At which pressure does the lattice parameter a of TaVSe5 (I4mm) come to 6.6086 Å, within 0.0020 Å? Calculations with MACE-MPA-0, run in MACE 0.3.16, are used to answer this. No settings other than 0, 0.5, 1 and 2 GPa are available for runs.

The first run is made at 0 GPa. Result: 6.6542 Å. The value so far is too high. Since pressure usually shortens the lattice parameters, 1 GPa was run next. It gave 6.6277 Å. A straight line through the two latest results meets the target at about 1.72 GPa. The setting 2 GPa is taken as nearest and gives 6.6080 Å. At 2 GPa, 6.6080 Å is obtained, which meets the target of 6.6086 Å. This took three runs in all.